We want to find the biaxial strain in the (001) plane at which the maximum atomic spin moment of MnFeCo2Ni (Fmm2) comes to 2.25 μB, to within 0.01 μB, and use PBEsol calculations in VASP for this purpose. Runs exist for -2.4, -1.2, 0, +1.2 and +2.4 % and for no other settings, so the question has to be answered on this grid.

At 0 %, the starting point, the result is 2.20 μB. The result is too low, but from one point we cannot yet see the direction. A second run at −1.2 % gives 2.18 μB. A linear estimate based on the last two runs places the target at roughly +3.0 %. At +2.4 %, the closest setting we can use, the result is 2.25 μB. This agrees with the target within the tolerance, which concludes the search.